Selecting among crystals of space group P-6m2 that contain palladium by maximum zone-centre phonon frequency without LO shift

Calculations with MACE 0.3.16 at the MACE-MPA-0 level are applied to 13 crystals of space group P-6m2 that contain palladium, one at a time, to find a crystal whose maximum zone-centre phonon frequency without LO shift is 242.75 cm⁻¹ within 4.00 cm⁻¹.

The table below lists the bulk modulus of each candidate, taken from earlier calculations.

| candidate | bulk modulus (GPa) |
|---|---|
| NiPd2RuGe2 | 166.95 |
| In3Pd8Bi | 114.90 |
| VPd4Ge | 151.03 |
| Co5Pd3 | 176.56 |
| Mn6PdIr | 55.69 |
| CoNiPd | 171.39 |
| Cu3Pd3Sn2 | 113.75 |
| Ni2Pd2SiGe | 168.24 |
| Co3Pd | 190.28 |
| Co2NiPd | 204.29 |
| Ag3Pd3Sn2 | 96.81 |
| GaInCu2Pd2 | 125.56 |
| Th2Au3Pd | 106.75 |

For crystals of space group P-6m2 that contain palladium, earlier results show that the bulk modulus and the maximum zone-centre phonon frequency without LO shift mostly rise together, with a higher bulk modulus usually coinciding with a higher maximum zone-centre phonon frequency without LO shift, and the search made use of this.

Beginning with NiPd2RuGe2, one obtains a maximum zone-centre phonon frequency without LO shift of 222.46 cm⁻¹. Too low a result leads next to Co3Pd, whose bulk modulus of 190.28 GPa is higher, and the calculation gives 245.44 cm⁻¹. This crystal is therefore the one that was sought, and the search ended there.